Which biaxial strain in the (0001) plane gives CoNi4Si10 (R-3m) the volume per atom we want?

The task is to find the biaxial strain in the (0001) plane at which CoNi4Si10 (R-3m) has a volume per atom of 13.064 Å³, within 0.030 Å³. I use PET-OMat-S in UPET for the calculations. You can choose among -2.4, -1.2, 0, +1.2 and +2.4 %, since these are the settings at which runs can be done.

I start at -1.2 % and get 13.001 Å³. The current result is too low. I use the fact that stretching a crystal usually gives it more volume to choose the side, and run 0 %. The result is 13.159 Å³. I have to stop without a setting that fits. -1.2 % and 0 % sit next to each other and bracket 13.064 Å³, but each result is outside the tolerance. Of the two, -1.2 % comes closest at 13.001 Å³. On a straight line between them, the target would be met at about -0.7 %.